The aim was to find the biaxial strain in the (0001) plane at which the band gap of SiGe5N8 (R-3m) reached 2.486 eV, within 0.050 eV. This was determined by calculations with r2SCAN+rVV10 in VASP. Structural relaxation had been carried out earlier with a different method, PBEsol. The available settings were limited to 0, +1, +2 and +3 %, and no runs were made at other values.

Starting at +3 %, the calculation returned 2.075 eV. At the outermost setting, the first run had returned a value below the target. The search continued on the one remaining side with +2 %, which gave 2.372 eV. The change was in the right direction but too small. A run further along, at 0 %, gave 2.655 eV. A straight line through the last two runs reached the target at about +1.2 %. The nearest available setting, +1 %, gave 2.629 eV. No setting met the tolerance. The target of 2.486 eV fell between the results for the neighbouring settings +1 % and +2 %, yet both missed it. +2 % came closest, at 2.372 eV. Linear interpolation between the two placed the target at about +1.6 %.

The runs described above are listed below in the order in which they were made.

```
strain (%)  band gap (eV)
3                   2.075
2                   2.372
0                   2.655
1                   2.629
```